Locating a target Debye temperature among crystals of two elements

To identify which of 11 crystals of two elements reaches a Debye temperature of 116.30 K, within 10.00 K, the candidates are calculated in turn with SevenNet-0 in SevenNet 0.13.0.

The table below gives the mean atomic mass, which is known beforehand for each candidate.

```
candidate   structure  mean atomic mass (u)
NiAs2            Pa-3                    70
Mo5B6            Cmmm                    50
ScIn3      Cu3Au type                    97
NbMo2          I4/mmm                    95
Nb3Co           Pm-3n                    84
V2Mo         P6_3/mmc                    66
AlCu             R-3m                    45
ScPt        CsCl type                   120
MnNi3      Cu3Au type                    58
MoN           WC type                    55
ScP         rock salt                    38
```

Earlier results for crystals of two elements indicate that a higher mean atomic mass mostly comes with a lower Debye temperature, and the candidates are chosen with this in mind. A Debye temperature of 335.43 K is obtained for the first candidate, AlCu. Since the target has been exceeded, Nb3Co is chosen for its higher mean atomic mass of 84 u, and it gives 318.39 K. As the value is too high, ScIn3 is calculated next, its mean atomic mass being higher at 97 u. The result is 122.40 K. The target value of 116.30 K is reached with this crystal, after three runs in total.